This memo tracks a search over 8 crystals of space group P4/mmm. Target maximum atomic spin moment: 2.16 μB, within 0.07 μB. Runs use MS2 in VASP 6.6.1, one crystal at a time. The table lists the density of states near the Fermi level for each candidate, from earlier calculations.

| candidate | DOS within 0.2 eV of the Fermi level (states/eV per atom) |
|---|---|
| AgRu | 1.0 |
| ZrVN2 | 0.3 |
| TaRuPb2O6 | 0.2 |
| Co2AgIr | 0.7 |
| FePd | 0.6 |
| TaFePb2O6 | 0.1 |
| ZrCrN2 | 0.3 |
| Ba2NbRuO6 | 0.2 |

For crystals of space group P4/mmm, earlier results show a trend: those with a higher density of states near the Fermi level mostly have a larger maximum atomic spin moment. The search uses this. We start with Ba2NbRuO6. Result: 0.83 μB. Below target. Next candidate: Co2AgIr, whose density of states near the Fermi level is higher at 0.7 states/eV per atom. Result: 2.15 μB. This crystal fits the target 2.16 μB. The search ends here, after two runs.